GaInSbAs (Pmm2): biaxial strain in the (100) plane for a specified volume per atom

Task: find the biaxial strain in the (100) plane at which the volume per atom of GaInSbAs (Pmm2) reaches 29.50 Å³, within 0.06 Å³. Calculations with PET-OMat-S in UPET answer this. Permitted settings for the runs are -1.6, -0.8, 0, +0.8 and +1.6 %. Intermediate values are not available.

A first calculation at 0 % yields 29.86 Å³. The current value is too high, and stretching a crystal usually gives it more volume. The search therefore moves to −1.6 %. The result there is 29.24 Å³.

A linear estimate from the last two runs puts the target at about −0.93 %. The run at −0.8 %, the closest setting, gives 29.54 Å³. This is close enough to 29.50 Å³. The search is complete.